### Films with (11-20) faces screened for a target surface energy

This search covers 11 films with (11-20) faces. The goal is a surface energy of 1.69 J/m², within 0.06 J/m². Candidates are calculated one at a time with PBEsol in VASP. The table below lists the mean nearest-neighbour distance of each candidate from earlier calculations.

```
candidate	crystal structure	film	mean nearest-neighbour distance (Å)
MgZn2Se3(11-20)	P3m1	8.1 Å	2.420
Ni2PtSi4(11-20)	R-3m	3.7 Å	2.265
AlGaO3(11-20)	R-3	7.3 Å	1.844
Cs2O(11-20)	R-3m	8.3 Å	2.627
Mg2Cd3Te5(11-20)	R3m	6.9 Å	2.757
EuZn2AsP(11-20)	P3m1	6.1 Å	2.502
Pb2SeS(11-20)	R-3m	4.2 Å	2.727
NaYbS2(11-20)	R-3m	5.8 Å	2.631
Y2CoAgBi2(11-20)	R3m	9.3 Å	2.696
TlAuP2(11-20)	R3m	8.1 Å	2.398
Pb5Te2Se2S(11-20)	R3m	4.4 Å	2.821
```

The choice is guided by earlier results for films with (11-20) faces. In those, the mean nearest-neighbour distance and the surface energy mostly move in opposite directions. A larger mean nearest-neighbour distance therefore points to a lower surface energy.

The first calculation is for TlAuP2(11-20). It gives 0.44 J/m². This is too low. So we pick a crystal with a smaller mean nearest-neighbour distance: AlGaO3(11-20), with 1.844 Å. It gives 1.78 J/m². Too high. We move to a larger mean nearest-neighbour distance and choose Ni2PtSi4(11-20) (2.265 Å). The result is 1.65 J/m². This is the crystal we were looking for. The search stops here.